### Target density: a search among crystals of space group Cmmm that contain fluorine

Which of 9 crystals of space group Cmmm that contain fluorine has a density of 6.6 g/cm³, within 0.1 g/cm³? The density is calculated for one candidate at a time, with PBE in VASP 6.6.1. Candidates and their known mean atomic mass:

```
candidate  mean atomic mass (u)
Y2HfF                        94
Ge5F                         64
SmF                          85
TiClF                        34
Zn2BF                        40
Ta2SiOF2                     74
Sc2TaF3                      55
GeF5                         28
YGaF4                        39
```

For crystals of space group Cmmm that contain fluorine, earlier results link mean atomic mass and density. A higher mean atomic mass mostly means a higher density. The next candidate is chosen on that basis. Candidate 1 is GeF5. The calculated density is 4.2 g/cm³. The value is too low, so the search moves to a higher mean atomic mass. Sc2TaF3 has 55 u, and its result is 6.2 g/cm³. Drawing a straight line through the last two results gives a mean atomic mass of about 60 u. Ge5F, at 64 u, is the nearest candidate left. Its result is 4.3 g/cm³. Unexpected: Ge5F ends up further from the target. The mean atomic mass is not the whole story. The search continues. With the result below the target, the search moved to SmF, whose mean atomic mass is higher at 85 u, and obtained 6.6 g/cm³. This is the crystal that was looked for. The search ends here.